### Crystals of space group P2 screened by formation energy

The aim was to find which of 12 crystals of space group P2 had a formation energy of -3.4752 eV/atom, within 0.1000 eV/atom. The formation energy was calculated with r2SCAN in GPAW 26.7.0, one candidate at a time. The table below gave the known mean atomic mass of each candidate.

| candidate | mean atomic mass (u) |
|---|---|
| Hg6TeSe3S2 | 136.01 |
| Cd6TeSe3S2 | 91.92 |
| ZrTiMoSi6 | 44.84 |
| ZrTaNbSi6 | 59.29 |
| ZrHf2NbO8 | 55.76 |
| ZrHfTi2O8 | 41.12 |
| Zn6TeSe3S2 | 68.41 |
| ZrTaMoSi6 | 59.63 |
| HfTiWSi6 | 64.30 |
| GeSnO4 | 42.56 |
| AlGa5SbAs5 | 72.66 |
| ZrMoSi4 | 49.92 |

The choice of candidates followed earlier results for crystals of space group P2, in which a higher mean atomic mass mostly came with a higher formation energy.

The first candidate was AlGa5SbAs5, with a formation energy of -0.4351 eV/atom.

Since the value was above the target, the search moved to a lower mean atomic mass with ZrHfTi2O8, at 41.12 u, which gave -3.4963 eV/atom.

This was the crystal that had been looked for, and the search ended.